The band gap of crystals that contain indium and a search for a target value

There are 16 crystals that contain indium to choose from, and the one wanted has a band gap of 4.52 eV, to within 0.10 eV. Its band gap is found by calculations with HSE06 in VASP, done for one candidate after another. Before these calculations, the crystal structures were relaxed with r2SCAN, which is another method.

For every candidate, the mean atomic mass is already available, as shown below.

| candidate | mean atomic mass (u) |
|---|---|
| AlGaIn2As4 (P-42m) | 78 |
| In5Sb2P3 (Cm) | 91 |
| ZnInSbTe (R3m) | 107 |
| Al2In6Sb2As5P (Imm2) | 87 |
| ScInO3 (Pna2_1) | 42 |
| Sc6Al3GaIn2N12 (P-1) | 34 |
| Al3In2As4P (Imm2) | 64 |
| Al2Ga5In3Sb10 (Pm) | 98 |
| In2AgAsSe2 (I-4m2) | 95 |
| In4AgAu3O8 (Imm2) | 80 |
| Al2InBiP2 (Cm) | 73 |
| Sc3AlIn3N7 (Cm) | 43 |
| Zn2Al3InO8 (R-3m) | 32 |
| Al3InAs2P2 (P1) | 51 |
| InBN2 (P-4m2) | 38 |
| InB4Sb5 (R3m) | 77 |

Earlier results for crystals that contain indium show that those with a higher mean atomic mass mostly have a lower value of the band gap. This was used to guide the choice of candidates.

The first candidate is In5Sb2P3, and its band gap comes out as 0.57 eV. The result lies below the target, so Zn2Al3InO8 is tried next, as its mean atomic mass is lower (32 u). It gives 4.56 eV. Since this lies within the tolerance, this crystal is the one being searched for.